Search over biaxial strain in its plane for a target band gap in ZnCdP2S6 (single layer)

At which biaxial strain in its plane does the band gap of ZnCdP2S6 (single layer) come to 1.821 eV, to within 0.020 eV? Calculations with PBE in CP2K are used to answer this. Calculations are available only at the following settings: -2, -1, 0, +1 and +2 %.

A first calculation at 0 % returns 2.036 eV.

Being too high, this value calls for a second run, since the direction cannot be inferred from one point. At +2 % the result is 1.811 eV. With this result inside the tolerance, the search is complete after two runs.